In this exercise, the minimum optical phonon frequency of 16 crystals of three elements is calculated candidate by candidate with PET-MAD-S 1.6 in UPET, until one is found at 136.2 cm⁻¹ within 5.0 cm⁻¹. The bulk modulus of each candidate is known from earlier calculations and is listed in the following table.

| candidate | structure | bulk modulus (GPa) |
|---|---|---|
| MgHfSi | P6_3/mmc | 103.7 |
| GaAlN2 | R3m | 196.2 |
| Pt5PbSb | P4/mmm | 150.7 |
| MoSi3C4 | P3m1 | 208.8 |
| Mg3Te2Se | I-4m2 | 39.0 |
| Zr2N2O | I4/mmm | 142.1 |
| TaPdGe | P4/nmm | 153.3 |
| Cs2SnF6 | Fm-3m | 17.9 |
| GePb6C5 | R3 | 70.5 |
| TaMoC2 | P-6 | 284.8 |
| CdHg4S5 | R3m | 55.2 |
| Ti3AlSi2 | P6_3/mmc | 110.2 |
| Al6As5P | Cm | 69.6 |
| MgZnSe2 | R-3m | 71.4 |
| AlWN2 | R-3m | 329.3 |
| Zr4AlN3 | P6_3/mmc | 163.4 |

The choice is guided by a tendency seen in earlier results for crystals of three elements: a higher bulk modulus mostly goes with a higher minimum optical phonon frequency. The first candidate is Al6As5P. Its minimum optical phonon frequency comes out as 75.6 cm⁻¹. As the result is too low, we proceed to Zr4AlN3, whose bulk modulus of 163.4 GPa is higher. The calculation gives 49.6 cm⁻¹. The result for Zr4AlN3 has moved away from the target, contrary to the rule of thumb. Evidently the bulk modulus is not all that determines the outcome. The search continues. As the result is too low, we proceed to TaMoC2, whose bulk modulus of 284.8 GPa is higher. The calculation gives 132.1 cm⁻¹. The value is within the tolerance of the target, and this crystal is the one sought.